**A crystal with a chosen mean nearest-neighbour distance among crystals of four elements**

Among 11 crystals of four elements, the task is to find one with a mean nearest-neighbour distance of 2.0458 Å, within 0.0200 Å. Candidates were run with LDA in the unnamed plane-wave code, one by one. We already know the mean atomic mass for all candidates, as shown below.

```
candidate           mean atomic mass (u)
LaFeAsO (P4/nmm)                    71.4
SrHfAl2O6 (I-42m)                   41.6
Hf3W3C2N4 (P321)                    97.3
YFe2CoH6 (Amm2)                     26.6
Rb2TaNbO6 (P4/mmm)                  54.1
SrGdCuO4 (I4mm)                     53.2
TaMo2SnS8 (P-6m2)                   62.3
CoPt2W2Si4 (P3m1)                  103.2
Ti2Sn2Pb3C3 (R3m)                   99.1
Ba2HfTiO6 (Fm-3m)                   59.7
SiGe4Sn2Pb (Pm)                     95.4
```

Among crystals of four elements, a higher mean atomic mass has mostly gone with a larger mean nearest-neighbour distance in earlier results, and the search uses this. First in line is Ti2Sn2Pb3C3. Its mean nearest-neighbour distance is 2.3431 Å. The result lies above the target. We therefore moved to a lower mean atomic mass and tried LaFeAsO (71.4 u), which gives 2.3051 Å. Above the target, so the search turns to a lower mean atomic mass. For SrHfAl2O6, with a mean atomic mass of 41.6 u, the result is 1.9568 Å. A linear estimate from the last two results points to a mean atomic mass near 49.2 u. The closest remaining candidate is SrGdCuO4, at 53.2 u, which yields 2.0322 Å. So this is the crystal we were after, and no further candidates need checking.